**Among crystals that contain tin, a crystal with the right maximum zone-centre phonon frequency without LO shift**

Which of 10 crystals that contain tin has a maximum zone-centre phonon frequency without LO shift of 206 cm⁻¹, within 30 cm⁻¹? To find out, the maximum zone-centre phonon frequency without LO shift is calculated with r2SCAN in the unnamed code, one candidate at a time.

For every candidate, the mean nearest-neighbour distance is known from previous calculations, as the following table shows.

| candidate | mean nearest-neighbour distance (Å) |
|---|---|
| SiGeSn2 (P2_1/m) | 2.51 |
| ZrSnS4 (I-4) | 2.41 |
| YSn3 (Cu3Au type) | 3.32 |
| ZrSn3S8 (R-3m) | 2.58 |
| Zr3Sn (I4/mmm) | 3.08 |
| Si4SnC5 (P3m1) | 1.90 |
| Ge3SnO8 (Immm) | 1.90 |
| ZnAg2SnS4 (I-4) | 2.40 |
| SnAs (rock salt) | 2.87 |
| SrTi2SnO6 (Amm2) | 1.97 |

For crystals that contain tin, previous calculations show that those with a larger mean nearest-neighbour distance usually have a lower maximum zone-centre phonon frequency without LO shift, and the search makes use of this trend.

The search starts with ZrSnS4, which gives 381 cm⁻¹.

Being too high, the result points towards a larger mean nearest-neighbour distance, so ZrSn3S8 is tried next. Its mean nearest-neighbour distance is 2.58 Å, and it yields 332 cm⁻¹.

Drawing a straight line through the two latest results suggests a mean nearest-neighbour distance of roughly 3.02 Å. The nearest remaining candidate is Zr3Sn, at 3.08 Å, which yields 202 cm⁻¹.

With that, the target of 206 cm⁻¹ is met within the tolerance, and the search has found its crystal after three runs.